For HfO2 (fluorite), the aim is a mean nearest-neighbour distance of 2.168 Å, within 0.001 Å, and the pressure needed for it is sought through calculations with r2SCAN in GPAW 26.7.0. Runs could be performed at 0, 3, 6 and 9 GPa and at no other settings.

Starting at 3 GPa, the value obtained is 2.183 Å. Here the value was too high, and pressure usually brings the atoms closer together. The next setting chosen on that basis was 6 GPa, giving 2.175 Å.

The last two runs, joined by a straight line, point to about 8.6 GPa. The closest available setting, 9 GPa, gives 2.168 Å. That result is within the tolerance, and no further runs were needed.